Worked exercise: setting the band gap of GaInAs2 (P-4m2) through the biaxial strain in the (001) plane

Task: find the biaxial strain in the (001) plane that gave GaInAs2 (P-4m2) a band gap of 0.315 eV, to within 0.005 eV. The calculations were done with r2SCAN in VASP. Calculations were limited to the settings -1.5, -0.75, 0, +0.75 and +1.5 %.

Starting at 0 %, we found 0.290 eV.

The value was too low. Since one run could not tell us the direction, we tried +0.75 % next and obtained 0.261 eV.

According to a straight line through the two latest points, the target lay near −0.65 %. A run at −0.75 %, as close to this as possible, gave 0.317 eV.

This was within the tolerance of the target, and the search ended after three runs.